Selecting from crystals that contain gallium by effective hole mass

Goal: among 10 crystals that contain gallium, find one with an effective hole mass of 0.789 mₑ within 0.040 mₑ. Each candidate is calculated in turn with PBEsol using Quantum ESPRESSO 7.5. The band gap of each candidate is known from earlier calculations, as listed below.

| candidate | structure | band gap (eV) |
|---|---|---|
| GaInCu2S4 | I-4 | 0.402 |
| BaHfGa2O6 | I-42m | 2.705 |
| Al4GaP4N | Imm2 | 0.454 |
| GaBN2 | R3m | 2.768 |
| AlGa4SbAs4 | I-4m2 | 0.356 |
| Al2Ga2CdHgTe8 | C2 | 1.145 |
| AlGaB4N6 | Pm | 2.624 |
| Ga2CdSe4 | I-4 | 1.347 |
| Zn3AlGaN4 | Cc | 0.924 |
| AlGa6As5P2 | R3m | 0.749 |

For crystals that contain gallium, a larger band gap has mostly gone with a larger effective hole mass in earlier results. The choice is guided by that. With GaInCu2S4 as the starting point, the result is 0.215 mₑ. Since the result falls short of the target, AlGaB4N6 follows, with a larger band gap of 2.624 eV, and yields 0.804 mₑ. The search ends here, after two runs: this crystal meets the target, 0.789 mₑ.